### Screening sheets that contain mercury by band gap

The question is which of 8 sheets that contain mercury has a band gap of 0.408 eV, within 0.100 eV. The band gap is calculated for one candidate at a time with PBE+D3(BJ) in GPAW 26.7.0. The following table shows the mean nearest-neighbour distance of the candidates, as obtained in earlier calculations.

| candidate | form | mean nearest-neighbour distance (Å) |
|---|---|---|
| Hg2PI | 2 layers | 2.620 |
| CaHgCl4 | single layer | 2.724 |
| CdHgPCl | 2 layers | 2.546 |
| HgSiSeC | single layer | 2.071 |
| HgSnSe3 | single layer | 2.718 |
| HgI2 | single layer | 2.845 |
| HgPbTeSe | single layer | 2.807 |
| CdHgCl4 | 2 layers | 2.661 |

For sheets that contain mercury, earlier results suggest that a larger mean nearest-neighbour distance mostly goes with a larger band gap, and the choice of candidates follows this.

The first candidate is CdHgPCl, and its band gap comes out as 0.000 eV.

Since the value is too low, a larger mean nearest-neighbour distance is needed. Hg2PI has 2.620 Å and gives 0.000 eV.

The value falls short, so I move to HgSnSe3, where the mean nearest-neighbour distance is larger (2.718 Å). It gives 0.000 eV.

Below target. The next choice is HgPbTeSe, with a larger mean nearest-neighbour distance of 2.807 Å, giving 0.429 eV.

The search is complete after four runs, since this crystal is the one that was looked for.